## A target Young's modulus among crystals that contain zirconium

The question is which of 10 crystals that contain zirconium has a Young's modulus of 76.1 GPa, to within 10.0 GPa. Candidates are calculated one after the other with MACE-MPA-0 in MACE. Earlier calculations give the volume per atom of each candidate. The values are listed below.

```
candidate            volume per atom (Å³)
ZrHfSn2O8 (Pmmm)                     12.8
Zr3MoN4 (P-6m2)                      11.8
ScZrAgHg5 (Amm2)                     21.6
Zr3Si3N8 (P-6)                       13.5
Ba2SrZrSn2O9 (P3m1)                  14.7
Zr4ZnPt (C2/m)                       20.2
ZrHfSi2S8 (I-4m2)                    21.4
ZrMoSi4 (F222)                       15.0
Zr2TiMo2N5 (R-3m)                    11.1
CaZrAl2O6 (P4/mmm)                   10.0
```

Earlier results for crystals that contain zirconium show that the volume per atom and the Young's modulus mostly move in opposite directions. This trend guides the choice of candidates.

1. First, Ba2SrZrSn2O9 is examined. Its Young's modulus is 205.8 GPa.
2. Since the result is too high, a candidate with a larger volume per atom is chosen. ZrHfSi2S8 has a volume per atom of 21.4 Å³ and gives 75.5 GPa.

This is the crystal that was looked for. No further candidate needs to be examined.